Target: a mean nearest-neighbour distance of 2.693 Å for Cs2SnCl6 (Fm-3m), within 0.001 Å, to be reached by adjusting the biaxial strain in the (001) plane. Runs use PBEsol in Quantum ESPRESSO. Calculations are available at -3, -2, -1 and 0 % and at no other settings.

At 0 % the result is 2.719 Å. Next run: −2 %, chosen because the value is too high and stretching a crystal usually moves its atoms apart. It gives 2.702 Å. Following a straight line through the last two runs, about −3.1 % should hit the target. At −3 %, the nearest setting available, the result is 2.693 Å. Close enough to 2.693 Å, and the search stops here.